The question is at which biaxial strain in the (001) plane the band gap of HfTiSi2O8 (I-4m2) equals 2.47 eV, to within 0.02 eV. It is answered by LDA calculations carried out in PySCF 2.15.1. Atomic positions and cell parameters were taken from a preceding PBE relaxation. Runs are available only at the following settings: -2.4, -1.2, 0, +1.2 and +2.4 %.

The initial calculation at -2.4 % yields 2.56 eV.

Run 1 was made at an extreme setting, and its result was too high. The search therefore continues on one side only, with -1.2 %. Result: 2.48 eV. This value lies within the tolerance around the target of 2.47 eV, so the search stops here.